Which of 15 crystals that contain hafnium has a minimum direct gap of 1.7 eV within 0.1 eV? To answer this, the minimum direct gap was calculated candidate by candidate using PBE in VASP 6.6.1.

The formation energy of each candidate, taken from earlier calculations, is listed below.

```
candidate,formation energy (eV/atom)
ZrHf2SnO8 (Cmmm),-3.0201
HfSi2GeO8 (R3m),-2.5950
Ba3Zr2HfO9 (P-3m1),-3.3498
Hf3Ge3N8 (R3),-0.6581
MgHfTa2O8 (P2),-3.0575
HfCd2O4 (Pbam),-2.0722
ZrHf3O8 (Immm),-3.5124
Hf3GeO8 (Pmmm),-3.0045
NaLaZrHfO6 (F-43m),-3.1379
ZrHf2SiO8 (P-4m2),-2.9842
Hf2As2S (P-3m1),-0.7639
Ba2SrHf3O9 (Cmmm),-3.3967
Hf2TiGeO8 (P-4m2),-2.7596
NaLaHf2Se6 (Amm2),-1.2961
ZrHf2TiO8 (Amm2),-3.3210
```

The choice of candidates relied on earlier results for crystals that contain hafnium, in which the minimum direct gap is mostly smaller where the formation energy is higher. First, HfCd2O4 was calculated. The result is 1.4 eV. This is below the target, so a crystal with a lower formation energy was chosen next: Hf2TiGeO8, whose formation energy is -2.7596 eV/atom. It gives 1.3 eV. Hf2TiGeO8 moved the result away from the target. The formation energy thus does not fully govern the outcome, and the search was continued. To raise the result, a candidate with a lower formation energy was selected: MgHfTa2O8, with -3.0575 eV/atom. It gives 3.9 eV. A straight line through the last two results puts the target at a formation energy of about -2.8054 eV/atom. Of the remaining candidates, ZrHf2SiO8 (-2.9842 eV/atom) comes nearest and gives 1.7 eV. With this result within the tolerance, the search is complete. It required four runs.